Problem: find a crystal among 12 crystals that contain oxygen with a mean nearest-neighbour distance of 2.1452 Å, within 0.0090 Å. Method: calculate the mean nearest-neighbour distance with PBEsol in Quantum ESPRESSO 7.5, candidate by candidate. We already know the mean atomic mass of each candidate. The values are these:

| candidate | mean atomic mass (u) |
|---|---|
| CuO (P4_2/mmc) | 40 |
| RbBe2BO3F2 (R32) | 22 |
| TiNbO4 (Cmmm) | 34 |
| Ba4Nb2O9 (P6_3/m) | 59 |
| MgZnCdO3 (Imm2) | 42 |
| Cd2GeSnO6 (R3) | 51 |
| NbAlO4 (P2_1/c) | 31 |
| AlAgO2 (P6_3/mmc) | 42 |
| LiMoO2 (R-3m) | 34 |
| Ba2NiMoO6 (Fm-3m) | 53 |
| GaBiO3 (R3c) | 65 |
| Cu4SeO (P-43m) | 58 |

Earlier results for crystals that contain oxygen show that those with a higher mean atomic mass mostly have a larger mean nearest-neighbour distance. This guides the choice.

1. The first candidate is AlAgO2, with a mean nearest-neighbour distance of 1.9642 Å.
2. This is too low, so the next candidate should have a higher mean atomic mass: Ba4Nb2O9, with 59 u. It gives 2.1479 Å.

Since this result lies within the tolerance, this crystal is the one sought.